Search among crystals of space group Cmmm for a crystal with a set effective hole mass

It is to be found which of 12 crystals of space group Cmmm reaches an effective hole mass of 1.8 mₑ to within 0.1 mₑ. For this, PBE calculations in FLEUR are run on one candidate at a time. Prior to these calculations, all structures were relaxed with PBEsol.

Earlier calculations provide the band gap of every candidate, as shown below.

| candidate | band gap (eV) |
|---|---|
| TlSbI4 | 0.5 |
| ZrTiO4 | 2.2 |
| Ag6ICl5 | 0.7 |
| TlBiI4 | 0.8 |
| ZrHfO4 | 3.7 |
| VGaO4 | 0.5 |
| MgZnH2F2 | 1.1 |
| YScGaN3 | 0.5 |
| HfTi3O8 | 2.0 |
| GeTeO4 | 0.5 |
| BeCdF4 | 3.9 |
| SnTeO4 | 0.6 |

In choosing candidates, use is made of earlier results for crystals of space group Cmmm, in which a larger effective hole mass was mostly found where the band gap was larger. A first calculation was made for TlBiI4, giving 0.4 mₑ. The value is too low. The search moves to a larger band gap. For ZrHfO4, with 3.7 eV, the result is 2.0 mₑ. Since the result was too high, ZrTiO4 was chosen next for its smaller band gap of 2.2 eV. A value of 1.9 mₑ was obtained. This crystal is therefore taken to be the one sought, and the search is concluded after three runs.